The question is at which pressure the c-axis lattice thermal conductivity at 300 K of AlBPN (P3m1) reaches 126.39 W/(m K), within 0.80 W/(m K). Calculations with PBEsol in GPAW answer it. Calculations can be performed at 0, 2, 4 and 8 GPa and at no other setting.

The search starts at 0 GPa. The result is 121.34 W/(m K). Run 1 used the outermost setting. The value was below the target. Settings past this end do not exist. The search therefore continues inward with 4 GPa. This run gives 130.46 W/(m K). A straight line through the last two runs reaches the target at about 2.2 GPa. The nearest available setting is 2 GPa. It gives 126.27 W/(m K). The condition is fulfilled. No further runs are needed.